# Tuning the volume per atom of GeBiSbTe4 (I-4m2) by pressure

This experiment determines, with PBE in the unnamed plane-wave code, the pressure at which GeBiSbTe4 (I-4m2) has a volume per atom within 0.070 Å³ of 32.362 Å³. No setting other than 0, 0.5, 1 and 2 GPa can be used in the runs.

Run 1, at 0 GPa, gives 33.197 Å³. The current result is too high. It is known that pressure lowers the volume per atom, so the search moves to 0.5 GPa, where the value is 32.785 Å³.

A straight line through the last two runs reaches the target at about 1.01 GPa. The nearest available setting is 1 GPa, which gives 32.401 Å³. With this result inside the tolerance, the search is concluded.

The table below records every run in the sequence in which it was made.

| pressure (GPa) | volume per atom (Å³) |
|---|---|
| 0 | 33.197 |
| 0.5 | 32.785 |
| 1 | 32.401 |